In this example we had 9 crystals that contain chlorine and wanted to find one with a minimum direct gap of 2.65 eV, within 0.20 eV. We calculated the minimum direct gap with HSE06@PBE in GPAW, one candidate at a time. Before these calculations, the crystal structures had been relaxed with PBEsol.

Before starting, we collected the known mean atomic mass of each candidate in a table.

| candidate | structure | mean atomic mass (u) |
|---|---|---|
| Cs2Pb2BrCl5 | Cmmm | 93.7 |
| K2NaCl3 | P-3m1 | 34.6 |
| Cs2Ge2Br3Cl3 | Cm | 75.7 |
| CsHClF | Ima2 | 47.1 |
| K4NaCl5 | I4/m | 35.7 |
| NaLiCl2 | R-3m | 25.2 |
| LiInTl2Cl6 | P4/mmm | 74.3 |
| Ag6HgCl8 | Fm-3m | 75.4 |
| Sr2H2BrCl | P4mm | 48.8 |

We used a trend seen in earlier results for crystals that contain chlorine: those with a higher mean atomic mass mostly had a smaller minimum direct gap. This guided which candidate we picked.

1. The first candidate was CsHClF, and its minimum direct gap came out as 6.64 eV.
2. Since the value was too high, the next candidate needed a higher mean atomic mass. We took Cs2Pb2BrCl5 (93.7 u), which gave 2.56 eV.

Cs2Pb2BrCl5 met the target with 2.56 eV. This took two runs in total.